Using PBEsol in Quantum ESPRESSO 7.5, we calculate the phonon-limited hole mobility at 300 K along the stress of AlBPN (P3m1) at several values of the strain along [1-100] under uniaxial stress until it reaches 426.19 cm²/(V s), within 10.00 cm²/(V s). For the mobility, the bands were fitted to HSE06 in VASP, and the electron–phonon couplings come from a GGA in Quantum ESPRESSO. Here the available settings are -1.5, -1, -0.5 and 0 %, and results exist for no others.

We begin at 0 % and obtain 252.90 cm²/(V s). We started at one end of the available settings, and the value there is too low. Only the settings on the opposite side can help, so the next run uses -1 % and yields 468.99 cm²/(V s).

Since the results at -1 % and 0 % bracket the target, we choose -0.5 %, which lies between them, and obtain 402.91 cm²/(V s). The search therefore stops without success. The results for -1 % and -0.5 %, two neighbouring settings, enclose 426.19 cm²/(V s), but neither is within the tolerance. We report -0.5 % as the closest, with 402.91 cm²/(V s), and note that a straight line between the two results reaches the target at about -0.68 %.